Our question is this: which biaxial strain in the (100) plane brings the volume per atom of Ni3Cu2AgSn2 (Cmmm) to 14.269 Å³, to within 0.010 Å³? To find out, we run calculations with PET-OMat-S in UPET 0.3.1. The available settings are -0.8, 0, +0.8 and +1.6 %, and runs can only be done at these values.

The calculation at 0 % comes first and gives 14.341 Å³.

The value so far is too high. Since stretching a crystal usually gives it more volume, the next run uses −0.8 %, and it gives 14.262 Å³. This result is within the tolerance, and we are done after two runs.